Our aim is to tune the strain along [1-100] under uniaxial stress until the mean nearest-neighbour distance of SiC (R3m) equals 1.8722 Å within 0.0004 Å, with every step computed using Tersoff in LAMMPS. The settings available for the runs are limited to -0.75, 0, +0.75 and +1.5 %.

A first calculation at 0 % returns 1.8711 Å. The result up to this point is too low. It is known that stretching a crystal usually moves its atoms apart, so the setting has to be shifted accordingly, and with +1.5 % the calculation gives 1.8729 Å. Drawing a straight line through the two latest results, we expect the target near +0.92 %. We therefore run at +0.75 %, the closest setting available, and obtain 1.8720 Å. This meets the target of 1.8722 Å within the tolerance, and so the search is finished.

To close this part, the table below summarizes every run in the sequence in which it was carried out.

<table>
<tr><th>strain (%)</th><th>mean nearest-neighbour distance (Å)</th></tr>
<tr><td>0</td><td>1.8711</td></tr>
<tr><td>1.5</td><td>1.8729</td></tr>
<tr><td>0.75</td><td>1.8720</td></tr>
</table>